Finding the strain along [010] under uniaxial stress that gives Si3Ge3SnC (Cm) a chosen uniaxial stress

At what strain along [010] under uniaxial stress does the uniaxial stress of Si3Ge3SnC (Cm) reach 0.950 GPa, to within 0.100 GPa? We answer this with calculations using GFN1-xTB in tblite. We can carry out runs at -1.5, -0.75, +0.75 and +1.5 % and at no other settings.

Our first calculation is made at -0.75 %. It gives -0.321 GPa. So far the value is too low. Physics gives a clear hint here: more stretching needs more tensile stress. Following that hint, we move to +1.5 % and obtain 1.412 GPa. The last two points, joined by a straight line, reach the target at about +0.90 %. At +0.75 %, the nearest setting, the result is 0.668 GPa. No available setting meets the tolerance. The neighbours +0.75 % and +1.5 % bracket 0.950 GPa, yet both miss it by too much. The best we can offer is +0.75 %, which gives 0.668 GPa. Interpolating linearly between them puts the target at roughly +1.03 %.

The table below lists all runs described above, in the order in which they were carried out.

<table>
<tr><th>strain (%)</th><th>uniaxial stress (GPa)</th></tr>
<tr><td>-0.75</td><td>-0.321</td></tr>
<tr><td>1.5</td><td>1.412</td></tr>
<tr><td>0.75</td><td>0.668</td></tr>
</table>